For InBSbAs (Pmm2), the density of states near the Fermi level depends on the pressure. Runs with r2SCAN in VASP are used to find where it equals 0.378 states/eV per atom, within 0.005 states/eV per atom. Only the settings 0, 1.5, 3 and 4.5 GPa can be computed.

A first calculation at 4.5 GPa gives 0.306 states/eV per atom. The opening run sat at one end of the range of settings. Its value is too low. This leaves only the settings on one side. The search continues with 1.5 GPa, which yields 0.366 states/eV per atom. The last step went the right way but not far enough. The next run, further on at 0 GPa, gives 0.392 states/eV per atom. The settings 0 GPa and 1.5 GPa are neighbours in the list of those available. The target of 0.378 states/eV per atom lies between their results. Neither result falls within the tolerance. The closer of the two is 1.5 GPa, with 0.366 states/eV per atom. A straight line between the two results reaches the target at about 0.8 GPa.